Looking for an elastic constant C11 of 78.93 GPa within 5.00 GPa among 11 crystals that contain zinc, calculating one candidate at a time with MACE-MPA-0 in MACE 0.3.16.

Each candidate's formation energy is known from previous calculations and listed below.

| candidate | formation energy (eV/atom) |
|---|---|
| ZnInCdNi (P4mm) | 0.06 |
| CaZnO2 (P-6m2) | -2.17 |
| ZnCd5Se4S2 (R3) | -0.65 |
| Mg2ZnS3 (P3m1) | -1.21 |
| ZnAl4CdO8 (F-43m) | -2.67 |
| Zn8AgAu7 (Pm-3m) | -0.19 |
| MgZnCd2S4 (P3m1) | -0.86 |
| Zn2NiAu (P4/mmm) | -0.20 |
| MgZn5O6 (P31m) | -1.77 |
| Zn2SnO4 (spinel) | -1.56 |
| ZnPbBi2O6 (R3) | -1.28 |

Among crystals that contain zinc, a higher formation energy mostly goes with a lower elastic constant C11 in earlier results. We use that to guide the choice.

First candidate: Zn8AgAu7, with an elastic constant C11 of 116.87 GPa. Too high, so we chose ZnInCdNi, with a higher formation energy of 0.06 eV/atom. It gives 77.07 GPa. This one fits 78.93 GPa within the tolerance, so the search ends here after two runs.